### Finding the right biaxial strain in the (001) plane for a target maximum zone-centre phonon frequency without LO shift in Si5Ge (I-4m2)

At which biaxial strain in the (001) plane does the maximum zone-centre phonon frequency without LO shift of Si5Ge (I-4m2) come to 526.11 cm⁻¹, within 0.90 cm⁻¹? I tried to answer this with Tersoff calculations in LAMMPS 22 Jul 2025. I could only run the calculations at -2.25, -1.5, -0.75 and 0 %, so the answer has to come from those settings.

The first calculation, at -2.25 %, comes out at 542.62 cm⁻¹. At the edge of the available range, the first setting gives a value above the target. The search is thus restricted to one side. Setting -0.75 % is tried next and yields 531.41 cm⁻¹. By a straight line through the last two points, the target should lie around -0.04 %. At 0 %, the nearest setting, the result is 525.48 cm⁻¹. That is close enough to the target of 526.11 cm⁻¹, so the search ends after three runs.